Here is how I found the biaxial strain in the (11-20) plane at which In2SbP (R3m) has a volume per atom of 30.37 Å³, to within 0.04 Å³. All runs were done with PET-OMAD-S in UPET 0.3.1. Bear in mind that the calculations can be set up at -0.8, 0, +0.8 and +1.6 % and at no other settings.

At 0 %, the first calculation came out at 29.76 Å³. Since the value was too low and stretching a crystal usually gives it more volume, the sensible next step was +1.6 %. It gave 30.35 Å³. Since this lies within the tolerance, the search was complete after two runs.